The task is to find the biaxial strain in the (0001) plane at which Co2Cu2Ag (R-3m) has a density of 8.93 g/cm³, to within 0.02 g/cm³. The calculations use EAM in LAMMPS. Only the following settings are available for runs: -1.2, 0, +1.2 and +2.4 %.

The first run, at 0 %, gives 9.07 g/cm³.

Because stretching a crystal usually lowers its density, a result that is too high points toward +1.2 %. Running at +1.2 %, we obtain 8.93 g/cm³. That is within the tolerance, and the search is complete.